We search for the share of Ga replaced by Ti that brings the mean nearest-neighbour distance of AlGa3O6 (R3) to 1.937 Å, with a tolerance of 0.001 Å. Each run uses PBEsol in Quantum ESPRESSO 7.5. The calculations can be set up for the following settings and no others: 0, 33.3, 66.7 and 100 %.

Starting at 33.3 % gives 1.918 Å. Too low, but a single point does not tell the direction. The second run, at 66.7 %, gives 1.920 Å.

The step helped but was too small. At 100 % the result is 1.937 Å. This meets the target of 1.937 Å within the tolerance, and the search stops.